Calculations with PBEsol in VASP 6.6.1 were used to find the biaxial strain in the (001) plane at which InN (rock salt) has a maximum zone-centre phonon frequency without LO shift of 329.26 cm⁻¹, within 4.00 cm⁻¹. The accessible settings are restricted to -2.25, -1.5, -0.75 and 0 %.

A first calculation at 0 % yielded 276.81 cm⁻¹. Starting at the limit of the range, the first run gave too low a value. The remaining settings all lie on one side of it. Of these, -0.75 % comes next. Its run gives 302.71 cm⁻¹. A linear estimate from the last two runs places the target near -1.52 %. We used the nearest available setting, -1.5 %, and obtained 329.23 cm⁻¹. This meets the tolerance. In total, the search required three runs.